Calculations with PET-OMat-S in UPET 0.3.1, done one candidate at a time, were used to find which of 13 crystals of two elements has an elastic constant C11 of 58.9 GPa, within 9.0 GPa. The table lists the mean nearest-neighbour distance for each candidate, from previous calculations.

| candidate | structure | mean nearest-neighbour distance (Å) |
|---|---|---|
| ZnAg | CsCl type | 2.7577 |
| TiCu | R-3m | 2.6956 |
| AlMo3 | Fm-3m | 2.7209 |
| Au4W | I4/m | 2.8320 |
| AgSb3 | Cu3Au type | 3.3094 |
| AgS3 | Im-3m | 2.5940 |
| Au7Mo | Fm-3m | 2.9383 |
| InCu | CsCl type | 2.8398 |
| NiN | zinc blende | 1.8692 |
| NbO | Pm-3m | 2.1310 |
| Cd3Ni | Cu3Au type | 2.9527 |
| FeN | zinc blende | 1.8296 |
| CrTe | rock salt | 2.8645 |

In crystals of two elements, the mean nearest-neighbour distance and elastic constant C11 have mostly moved in opposite directions in earlier results: a larger mean nearest-neighbour distance, a lower elastic constant C11. That is used to pick the next candidate. I started with Au7Mo. Result: 143.9 GPa. The result is too high. AgSb3, whose mean nearest-neighbour distance is 3.3094 Å and so larger, gives 62.4 GPa. This crystal meets the target within the tolerance. Total: two runs.